For AlAgSe2 (I-42d), I searched for the strain along [110] under uniaxial stress that gives a transverse strain of -0.6 %, within 0.1 %. The runs used WC in GPAW. I can only run it at -1.6, -0.8, +0.8 and +1.6 %.

Starting at -1.6 %, I got 0.6 %. The current value is too high. The relevant fact here is that a crystal that is stretched in one direction usually shrinks across it. Following it, the next setting is -0.8 %. That run gives 0.3 %. From the last two runs, a linear estimate gives about +1.60 %. The closest available choice is +1.6 %. The result there is -0.6 %. That is close enough to the target of -0.6 %, and I stopped there.

This table gives each run in the order I made it.

\begin{tabular}{lr}
\hline
strain (\%) & transverse strain (\%) \\
\hline
-1.6 & 0.6 \\
-0.8 & 0.3 \\
1.6 & -0.6 \\
\hline
\end{tabular}